Our goal was a lattice parameter c of 17.943 Å, within 0.020 Å, for NaBrF (I4/mmm). The question was which pressure gave this, and we found out by calculation with LDA in Quantum ESPRESSO. We could only run calculations at 0, 1.5, 3 and 4.5 GPa, so we limited the search to these settings.

The first run, at 0 GPa, gave 18.376 Å. At this point the value was too high. We knew that pressure usually shortens the lattice parameters, so we chose 1.5 GPa as the next setting, on the side that this pointed to. It gave 18.215 Å. Using a linear estimate from the last two runs, we expected the target at about 4.0 GPa. The run at 4.5 GPa, the nearest available setting, gave 17.943 Å. Since this was close enough to the target of 17.943 Å, no further runs were needed.